# Finding the biaxial strain in the (0001) plane at which CdH2O2 (P-3m1) reaches a target density

To find the biaxial strain in the (0001) plane that brings the density of CdH2O2 (P-3m1) to 5.021 g/cm³ (tolerance 0.008 g/cm³), we ran a series of PET-MAD-S 1.6+D3(BJ) calculations in UPET. Only the settings -2.4, -1.6, -0.8 and 0 % are accessible in the present set of runs.

At 0 %, the initial calculation yields 4.977 g/cm³.

At this stage the result was too low. It is known that stretching a crystal usually lowers its density, so -0.8 % was chosen next, giving 5.026 g/cm³.

No further settings were tried, as this value falls within the tolerance. The search thus required two runs.

Between the runs, interpolation places 5.021 g/cm³ at about -0.718 %.